Effect of biaxial strain in the (001) plane on the density of Sr3ZrHf2O9 (P4/mmm)

At which biaxial strain in the (001) plane does the density of Sr3ZrHf2O9 (P4/mmm) reach 6.681 g/cm³, within 0.030 g/cm³? Calculations with PBEsol in VASP 6.6.1 answer this. The data set covers -3, -1.5, 0, +1.5 and +3 % and no other settings.

Run 1 is at 0 %. The result is 6.825 g/cm³. So far the result is too high. We know that stretching a crystal usually lowers its density. This points to +3 %, which gives 6.507 g/cm³. A straight line through the last two runs reaches the target at about +1.4 %. The nearest available setting is +1.5 %. It gives 6.665 g/cm³. This matches the target of 6.681 g/cm³ within the tolerance. The search stops after three runs.